This part concerns BAs (zinc blende). Using PBE+D3 calculations in VASP 6.6.1, I search for the biaxial strain in the (001) plane at which its minimum direct gap is 2.895 eV, give or take 0.020 eV. For this question I am limited to the settings 0, +0.75, +1.5 and +2.25 %, and I cannot place runs between them.

At 0 % I get 3.267 eV. Since the first value, taken at one end of the available settings, was too high, the remaining candidates all lie on a single side. Next comes +0.75 %, and it gives 3.135 eV.

A straight line through the last two runs reaches the target at about +2.11 %. The nearest available setting is +2.25 %, which gives 2.885 eV. This result lies within the tolerance, and I ended the search at this point.